**Finding the biaxial strain in the (111) plane that gives Mg3CdS4 (P-43m) a target band gap**

The aim of this search is to find the biaxial strain in the (111) plane at which the band gap of Mg3CdS4 (P-43m) reaches 2.539 eV, within 0.020 eV. Each run is a PBEsol calculation in VASP 6.6.1. Only the settings -4.5, -3, -1.5 and 0 % can be computed.

A first run is made at 0 %. It gives 2.619 eV. Because the first run was made at an extreme setting and came out too high, every remaining choice lies on one side of it. The workflow therefore moves to −1.5 %, and this run returns 2.618 eV.

The last step helped without going far enough, so the search goes on to −4.5 %. There the result is 2.503 eV. The last two results define a straight line that reaches the target at about −3.6 %. Since the closest setting available is −3 %, the next run uses it and gives 2.580 eV. The search ends without a setting inside the tolerance. Between −4.5 % and −3 %, two adjacent settings, the result passes through 2.539 eV, yet neither run is close enough. The nearer one is −4.5 %, giving 2.503 eV, and a linear estimate puts the target at roughly −3.8 %.